Screening crystals of space group P4/mmm that contain ruthenium for a target volume per atom

The question is which of 17 crystals of space group P4/mmm that contain ruthenium has a volume per atom of 13.590 Å³, within 0.100 Å³. The volume per atom is calculated with MACE-MPA-0 in MACE, one candidate after the other.

For all candidates, the mean atomic mass is known in advance:

```
candidate  mean atomic mass (u)
CoRu                       80.0
ZnNiRu2                    81.6
TiRu2W                    108.5
Ta3Ru5W2                  141.6
NbRuPb2O6                  70.4
Ce2AlRuO6                  50.4
KLaRu2O6                   47.6
Ti2FeRu                    63.2
Fe2CoRu                    67.9
ZrRu2W                    119.3
CoRu7                      95.8
CuRu                       82.3
Cu2AgRu                    84.0
TaRu2Ge                   113.9
Al2NiRu                    53.4
TiRu2Ge                    80.7
RhRu                      102.0
```

For crystals of space group P4/mmm that contain ruthenium, earlier results link the two properties. Those with a higher mean atomic mass mostly have a larger volume per atom. The next candidate is chosen on this basis.

We start with CoRu. It gives 12.400 Å³.

This is too low. So a crystal with a higher mean atomic mass is next: RhRu, with 102.0 u. It gives 14.058 Å³.

By a straight line through the last two points, the target lies at a mean atomic mass near 95.8 u. We pick CoRu7, with 95.8 u. It gives 13.640 Å³.

This crystal is the match. The search took three runs.